Screening crystals of space group P3m1 for a target minimum direct gap

Here the question is which of 13 crystals of space group P3m1 reaches a minimum direct gap of 1.33 eV, give or take 0.09 eV. The minimum direct gap is computed for one candidate at a time, with PBEsol in Quantum ESPRESSO. Earlier calculations provide the formation energy of all candidates, listed here.

\begin{tabular}{lr}
\hline
candidate & formation energy (eV/atom) \\
\hline
CsRbTiF6 & -3.2951 \\
MgGeO2 & -1.6517 \\
Zn2Cd2TeSe3 & -0.5244 \\
Mg5CdSe6 & -1.1039 \\
Si3PbC4 & 0.3536 \\
Al3GaAs2P2 & -0.4593 \\
HgPbSe2 & -0.2155 \\
HgPbSeS & -0.2089 \\
LaYSe3 & -1.8519 \\
MgCd5S6 & -0.7606 \\
BaGaGeH & -0.5587 \\
Al2GaAs3 & -0.3921 \\
Sc3Al2GaN6 & -1.4188 \\
\hline
\end{tabular}

Earlier results for crystals of space group P3m1 show that those with a higher formation energy mostly have a smaller minimum direct gap, and we use this to guide the choice. The first candidate is Mg5CdSe6, and its minimum direct gap comes out as 1.72 eV. The value is too high. MgCd5S6, whose formation energy is higher at -0.7606 eV/atom, comes next and gives 1.25 eV. This crystal therefore meets the target of 1.33 eV, and the search is complete.